## Finding a wanted minimum optical phonon frequency among crystals of four elements

Which of 10 crystals of four elements has a minimum optical phonon frequency of 85 cm⁻¹, to within 3 cm⁻¹? We calculate the minimum optical phonon frequency one candidate at a time with PET-OMat-S in UPET.

From earlier calculations, the candidates have the following bulk moduli.

\begin{tabular}{lrr}
\hline
candidate & structure & bulk modulus (GPa) \\
\hline
Cd3Hg3SeS5 & Cm & 49.66 \\
Mg3Zn2Cd3Te8 & Pm & 35.56 \\
RuMoSiGe & Pmm2 & 200.03 \\
SrLiGaP2 & I-4m2 & 53.15 \\
ScAlIn2As4 & P3m1 & 52.62 \\
Fe2Cu2SbAs & P4mm & 93.49 \\
Cr4CdCoO8 & F-43m & 159.65 \\
Hf2Pt2SeS7 & Cm & 42.18 \\
YSc2In2N5 & C2/m & 165.20 \\
K4CdAsP & R3m & 15.33 \\
\hline
\end{tabular}

In earlier results for crystals of four elements, a higher bulk modulus usually came with a higher minimum optical phonon frequency. The search makes use of this. The search begins with Cd3Hg3SeS5. Its calculated minimum optical phonon frequency is 24 cm⁻¹. This is too low, so we go to a crystal with a higher bulk modulus: YSc2In2N5, whose bulk modulus is 165.20 GPa. It gives 111 cm⁻¹. The result is above the target. Next is Fe2Cu2SbAs, with a lower bulk modulus of 93.49 GPa, which gives 86 cm⁻¹. This is the crystal we were after, which ends the search after three runs.